We look among 12 crystals of space group Pmm2 for one with a formation energy of -3.3041 eV/atom, within 0.1000 eV/atom. The candidates are calculated one after the other with PBE, using VASP.

The mean atomic mass is already known for every candidate and is listed in the table below.

| candidate | mean atomic mass (u) |
|---|---|
| CaMgAsI | 67 |
| HfSn3O8 | 55 |
| Zr2TiTaSi4 | 65 |
| Cd4PTe2Br | 102 |
| MgCd2SnO4 | 54 |
| MnFe2Pd7Pt2 | 108 |
| MnFe2Co7Pt2 | 81 |
| LaScO3 | 46 |
| Co2Ni6Pd3Pt | 82 |
| GdScO3 | 50 |
| KSn2BiO6 | 58 |
| AlIn3Sb4 | 107 |

For crystals of space group Pmm2, previous results indicate that the formation energy is mostly higher where the mean atomic mass is higher. The search makes use of this when choosing the next crystal.

First, MnFe2Co7Pt2 is calculated, giving -0.0551 eV/atom.

Since the value exceeds the target, the next candidate should have a lower mean atomic mass. This is LaScO3, at 46 u, which yields -3.2495 eV/atom.

Since this agrees with -3.3041 eV/atom, the crystal sought has been found, after two runs.